**Data on point defects in crystals that contain germanium: selection by defect formation energy**

A crystal with a defect formation energy of 1.54 eV, to within 0.10 eV, is to be found among 12 point defects in crystals that contain germanium. Each candidate is calculated in turn with r2SCAN+rVV10 in VASP.

Values of the maximum shift of a host atom from earlier calculations are given below for all candidates.

| candidate | crystal structure | defect | max. shift of a host atom (Å) |
|---|---|---|---|
| GeSnTeS | R3m | Ge-on-Sn antisite, cell of 28 atoms | 0.170 |
| GeSb2Te4 | R3m | Te vacancy (next to 3 Sb), cell of 27 atoms | 0.155 |
| GeBi2Te4 | R3m | Ge vacancy, cell of 27 atoms | 0.276 |
| Ge7SnSe7S | Pm | Ge interstitial, cell of 33 atoms | 1.269 |
| Ge2TeSe | R3m | Te vacancy, cell of 27 atoms | 0.316 |
| ScGe2SbTe5 | P3m1 | Sb-on-Sc antisite, cell of 36 atoms | 0.283 |
| GeBiSb3Te7 | P3m1 | Sb vacancy (site 2 of 3), cell of 35 atoms | 0.206 |
| GeBiSbTe4 | R3m | Te vacancy (next to 3 Ge and 3 Sb), cell of 27 atoms | 0.244 |
| Ge2Sb2Te5 | P-3m1 | Sb-on-Ge antisite, cell of 36 atoms | 0.140 |
| Ge2Bi2Te5 | P-3m1 | Te vacancy (next to 6 Ge), cell of 35 atoms | 0.156 |
| Si2GeSn | P-4m2 | Si-on-Sn antisite, cell of 32 atoms | 0.180 |
| SiGe3 | R3m | Ge interstitial, cell of 29 atoms | 0.287 |

A trend known from earlier results for point defects in crystals that contain germanium was used: a larger maximum shift of a host atom mostly goes with a higher defect formation energy.

First, the Ge interstitial in Ge7SnSe7S is calculated, giving a defect formation energy of 1.83 eV.

Since the value is too high, a candidate with a smaller maximum shift of a host atom is chosen. The Te vacancy in Ge2TeSe (0.316 Å) gives 2.67 eV.

For the Te vacancy in Ge2TeSe, the value moves away from the target, which shows that the maximum shift of a host atom is not the only factor. The search is continued nonetheless. A crystal with a smaller maximum shift of a host atom is required, as the last value is too high. The Sb-on-Ge antisite in Ge2Sb2Te5, whose maximum shift of a host atom is 0.140 Å, yields 0.42 eV.

A straight line through the last two results puts the target at a maximum shift of a host atom of about 0.228 Å. Of the remaining candidates, the Te vacancy in GeBiSbTe4 comes closest with 0.244 Å, and it gives 2.23 eV.

A straight line through the last two results puts the target at a maximum shift of a host atom of about 0.204 Å. Of the remaining candidates, the Sb vacancy in GeBiSb3Te7 comes closest (0.206 Å), and it gives 1.49 eV.

The target 1.54 eV is thereby met, so this crystal was taken as the one looked for.